**Which of the crystals that contain sulfur has the wanted heat capacity at 300 K**

Which of 16 crystals that contain sulfur reaches a heat capacity at 300 K of 25.10 J/(K·mol of atoms), within 0.10 J/(K·mol of atoms)? PET-OMAD-S calculations in UPET 0.3.1 test one candidate at a time. Each candidate's volume per atom, taken from earlier calculations:

\begin{tabular}{lr}
\hline
candidate & volume per atom (Å³) \\
\hline
Cd3Te2S (I-4m2) & 30.799 \\
Zn2HgSe2S (I-4m2) & 23.177 \\
PdS (P4\_2/mmc) & 18.347 \\
Zn3Te2S (I-4m2) & 24.865 \\
BaS (rock salt) & 31.940 \\
MgS (rock salt) & 17.352 \\
La2PS (P4/mmm) & 25.769 \\
Be4TeS3 (P-43m) & 16.032 \\
Ca2SeS (P4/mmm) & 23.801 \\
ZnCd2S3 (P3m1) & 22.834 \\
NiAsS (P2\_13) & 14.765 \\
Cd4Se3S (P-4m2) & 27.251 \\
Sr2TeS (P4/mmm) & 31.569 \\
HfSnS4 (I-4) & 27.995 \\
Y4PS3 (Pm-3m) & 20.734 \\
RbCu4S3 (P4/mmm) & 17.338 \\
\hline
\end{tabular}

Earlier results for crystals that contain sulfur show that a larger volume per atom mostly goes with a higher heat capacity at 300 K, which guides the choice.

Starting with HfSnS4, the calculated heat capacity at 300 K is 22.98 J/(K·mol of atoms).

Since the result falls short of the target, the next candidate is chosen with a larger volume per atom. This is Sr2TeS, with a volume per atom of 31.569 Å³, and its calculation yields 25.05 J/(K·mol of atoms).

The result meets the target of 25.10 J/(K·mol of atoms), which ends the search with this crystal.